# Tuning the uniaxial stress of ZnGa2S4 (I-4) by varying the strain along [100] under uniaxial stress

At which strain along [100] under uniaxial stress does the uniaxial stress of ZnGa2S4 (I-4) come to 0.225 GPa, within 0.050 GPa? We answered this with PET-OMAD-S calculations in UPET 0.3.1. Only -1, -0.5, +0.5 and +1 % are available as settings for the runs.

The run at -0.5 % gives -0.237 GPa.

The current result is too low. Because more stretching needs more tensile stress, the search moved to +1 %, which gave 0.490 GPa.

From a straight line through the last two results, the target lies at about +0.45 %. At +0.5 %, the closest setting, the value is 0.246 GPa.

This lies within the tolerance, which ends the search after three runs.